# Pressure and the lattice parameter a of FeSbO2F2 (C2/c)

The aim is to find the pressure at which the lattice parameter a of FeSbO2F2 (C2/c) reaches 11.6873 Å, within 0.0090 Å. Calculations with r2SCAN in VASP are used to answer this. Calculations are available only at 0, 2, 4, 6 and 8 GPa, so the question can be answered only for these settings.

At 0 GPa, the initial calculation yields 11.8636 Å. It is known that pressure usually shortens the lattice parameters. With the current value too high, the search therefore continues at 4 GPa, where the result is 11.7650 Å. The last two runs, joined by a straight line, point to roughly 7.2 GPa. Since 8 GPa is the nearest setting available, it is calculated next and gives 11.6894 Å. With this value inside the tolerance, no further runs are needed.

Listed in the table that follows are all of the runs discussed above, from first to last.

```
pressure (GPa)    a (Å)
0               11.8636
4               11.7650
8               11.6894
```